At which pressure does ZrTi2GeO8 (Cm) have a density of 4.58 g/cm³, to within 0.01 g/cm³? Calculations with rigid-ion Morse in LAMMPS are used to answer this. At present, the calculations can be carried out at 0, 2.5, 5 and 10 GPa only.

A first run at 0 GPa comes out at 4.52 g/cm³. The value so far is too low. Because pressure raises the density, the next run uses 2.5 GPa, which gives 4.58 g/cm³. That is close enough to 4.58 g/cm³, and the search stops after two runs.